Which of 13 crystals that contain germanium has a band gap of 2.043 eV, within a tolerance of 0.080 eV? To answer this, the band gap of individual candidates is calculated in turn with HSE06 in VASP 6.6.1. Prior to these calculations, the crystal structures were relaxed with r2SCAN+rVV10. The mean atomic mass of each candidate is already known and is listed in the following table.

| candidate | structure | mean atomic mass (u) |
|---|---|---|
| GeBi4Te7 | P-3m1 | 150.1 |
| Zn2GeSn3O6 | P4mm | 54.6 |
| GeSe | Pnma | 75.8 |
| GeSnO2 | I4mm | 55.8 |
| GaGe2SbTe5 | R3m | 108.3 |
| GeS | Pnma | 52.3 |
| Ga4GeTe7 | P-3m1 | 103.7 |
| GeO | P4/nmm | 44.3 |
| InGe2BiS5 | P3m1 | 69.9 |
| PdGeO3 | C2/m | 45.4 |
| GeTe | rock salt | 100.1 |
| InGe2SbSe5 | P3m1 | 86.3 |
| TlGeTe3 | P-31m | 132.0 |

The choice of candidates draws on earlier results for crystals that contain germanium, which indicate that a higher mean atomic mass mostly goes together with a smaller band gap.

1. For Ga4GeTe7, the first crystal considered, the band gap comes out as 0.000 eV.
2. The result is below the target, which points to a crystal with a lower mean atomic mass. For PdGeO3, with a mean atomic mass of 45.4 u, the value obtained is 2.414 eV.
3. Linear estimation from the two latest results indicates a mean atomic mass of about 54.4 u. Of those remaining, Zn2GeSn3O6 (54.6 u) is the nearest, and it gives 1.997 eV.

For Zn2GeSn3O6, the result of 1.997 eV meets the target of 2.043 eV, so the search concludes after three runs.